A crystal with a chosen density of states near the Fermi level among crystals that contain nitrogen

We search 10 crystals that contain nitrogen for one with a density of states near the Fermi level of 0.450 states/eV per atom within 0.010 states/eV per atom, calculating the density of states near the Fermi level with PBEsol in VASP 6.6.1 for one candidate at a time. The following table gives the mean nearest-neighbour distance of each candidate as obtained in earlier calculations.

| candidate | structure | mean nearest-neighbour distance (Å) |
|---|---|---|
| MnSnPN | P3m1 | 2.04 |
| HfNb2MoN4 | P2/m | 2.20 |
| TiNbCN | P-6m2 | 2.07 |
| Hf2Ti3CN4 | I4mm | 2.11 |
| TiCr2MoN4 | P2/m | 2.05 |
| Hf3Nb2N5 | C2/m | 2.20 |
| YHfN2 | R-3m | 2.29 |
| TiNbN2 | R3m | 1.98 |
| RuMoCN | P6_3mc | 2.05 |
| Ta2V2CN | P3m1 | 2.07 |

Earlier results for crystals that contain nitrogen show that those with a larger mean nearest-neighbour distance mostly have a lower density of states near the Fermi level, and this trend guides the choice among the candidates.

For Hf3Nb2N5, the first candidate, we obtain a density of states near the Fermi level of 0.314 states/eV per atom. To bring the value up, we select Hf2Ti3CN4, whose mean nearest-neighbour distance of 2.11 Å is smaller, and obtain 0.360 states/eV per atom. Being below the target, this points to a crystal with a smaller mean nearest-neighbour distance, and TiCr2MoN4, at 2.05 Å, yields 0.517 states/eV per atom. Since the result is too high, the next candidate has a larger mean nearest-neighbour distance. For TiNbCN (2.07 Å), we obtain 0.452 states/eV per atom. With this result, the search finds the crystal that matches the target of 0.450 states/eV per atom.